**Finding a crystal with a given bulk modulus among crystals that contain arsenic**

Task: find which of 16 crystals that contain arsenic had a bulk modulus of 45.16 GPa, within 2.00 GPa. The bulk modulus was calculated with PET-OMAD-S in UPET 0.3.1, one candidate at a time.

Known from previous calculations, the mean nearest-neighbour distance of the candidates was as follows.

| candidate | mean nearest-neighbour distance (Å) |
|---|---|
| Al3Ga3In2As6N2 (C2) | 2.2103 |
| Li4Mg3ZnAs4 (P-43m) | 2.6165 |
| In4AsP3 (Cc) | 2.5546 |
| Li3As (Cu3Au type) | 2.7491 |
| Al2In2SbAs2N (Pmm2) | 2.3222 |
| KHgAs (P6_3/mmc) | 2.9434 |
| Ga6AsP5 (Cm) | 2.3592 |
| Ga2AsP (P3m1) | 2.3817 |
| Al4BiSb2As (I-42m) | 2.5675 |
| NbVAsP (Imm2) | 2.4405 |
| CaMg2AsN (P4/mmm) | 2.3396 |
| Ga4InAs2P3 (Cm) | 2.3931 |
| BaNaAs (P-6m2) | 3.0514 |
| Al2Ga2InAs5 (Imm2) | 2.4775 |
| GaIn4As5 (Imm2) | 2.5648 |
| Sb2As2Te5Se (Cm) | 2.8384 |

The next candidate was chosen using earlier results for crystals that contain arsenic, in which a larger mean nearest-neighbour distance mostly came with a lower bulk modulus.

Run 1 was on CaMg2AsN. The bulk modulus came to 81.94 GPa. Since the value was too high, the next candidate needed a larger mean nearest-neighbour distance. Li4Mg3ZnAs4, at 2.6165 Å, was run and gave 46.29 GPa. Its result lay within the tolerance, so this was the crystal looked for. The search ended after two runs.